The goal is an in-plane stress of -10.9 GPa for GaPN2O (Cm), give or take 1.0 GPa. The question is what biaxial strain in the (001) plane gets there. We use PBEsol calculations in VASP to find out. Runs were possible at a fixed set of settings only. These were -3, -1.5, +1.5 and +3 %.

The search begins at +1.5 %, with a result of 4.8 GPa.

The current value is too high. Here the physics helps, since more stretching needs more tensile stress. The next setting is therefore -1.5 %. It gives -5.2 GPa.

A linear estimate from the last two results points to about -3.2 %. We run the closest setting, -3 %, and get -10.5 GPa.

The value is within the tolerance. No further runs are needed.